Out of 9 crystals that contain osmium, one with an electron–phonon coupling constant of 0.25 is wanted, within 0.02. The electron–phonon coupling constant of each candidate is calculated separately, with PBEsol in the unnamed code. Earlier calculations give the Drude plasma energy of each candidate, as listed below.

```
candidate  structure  Drude plasma energy (eV)
Al3Os2        I4/mmm                      4.42
OsB2            Pmmn                      4.56
OsB2        P6_3/mmc                      3.88
OsSi       CsCl type                      6.16
OsO2          rutile                      3.43
ZrOs       CsCl type                      5.20
TiOs       CsCl type                      4.65
YOs2Si2       I4/mmm                      4.98
HfOs       CsCl type                      4.51
```

The selection is guided by a trend seen in earlier results for crystals that contain osmium: a higher Drude plasma energy mostly comes with a smaller electron–phonon coupling constant.

Starting with TiOs, the calculated electron–phonon coupling constant is 0.09. Since the value is too low, the next choice is OsB2 (P6_3/mmc), with a lower Drude plasma energy of 3.88 eV. The result is 0.62. A linear estimate puts the target at a Drude plasma energy of about 4.42 eV. Of the remaining crystals, Al3Os2 comes closest with 4.42 eV, and its calculation gives 0.24. Al3Os2 meets the target with 0.24, after three runs.